There are 9 crystals of space group P4mm. We need one with a bulk modulus of 175.56 GPa within 9.00 GPa. Each candidate is run separately with PET-MAD-S 1.6 in UPET 0.3.1. Volume per atom for each candidate, known from earlier calculations:

```
candidate  volume per atom (Å³)
Cs2Na2PBr                  35.1
ScAl2GaN4                   9.4
Au3PtIr2                   16.1
NbPtIrRu                   15.2
Ta2NbRu4W                  15.6
La2AsClF2                  20.4
Zr2Ge2PCl                  18.4
CsTlBrF                    36.2
Cs2Mg2SbP                  32.4
```

In earlier results for crystals of space group P4mm, volume per atom and bulk modulus mostly move in opposite directions. A larger volume per atom points to a lower bulk modulus. The next candidate is picked on that basis.

Run 1 is Ta2NbRu4W. The bulk modulus comes out at 212.53 GPa.

Above target. Next candidate: La2AsClF2, whose volume per atom is larger at 20.4 Å³. Result: 75.46 GPa.

The last two results, on a straight line, point to a volume per atom of about 16.9 Å³. Au3PtIr2 (16.1 Å³) is nearest and gives 175.49 GPa.

This crystal fits the target 175.56 GPa. The search ends here, after three runs.